At which biaxial strain in the (001) plane does the band gap of MgAl4CdO8 (F-43m) reach 3.24 eV, within 0.02 eV? PBE calculations in VASP answer this. Calculations are available only at -3, -1.5, 0, +1.5 and +3 %.

The search begins at 0 % with a result of 3.50 eV.

The value lies above the target, and a probe at +1.5 % follows to find the direction. It returns 3.36 eV.

Drawing a straight line through the last two runs puts the target near +2.8 %. The closest available setting is +3 %, which gives 3.24 eV.

With this run the target of 3.24 eV is reached within the tolerance, after three runs in all.